The task is to find the pressure at which Ga3As2P (P3m1) has a minimum direct gap of 0.61 eV, within 0.01 eV. Each trial is a PBE calculation in VASP. It should be borne in mind that the computations are limited to 0, 2, 4 and 6 GPa.

Starting at 0 GPa, the result is 0.49 eV.

With the first run made at a limit of the range and its value too low, settings on only one side are left for consideration. 2 GPa is selected next. The result is 0.61 eV. That result is close enough to the target of 0.61 eV, and the search ends after two runs.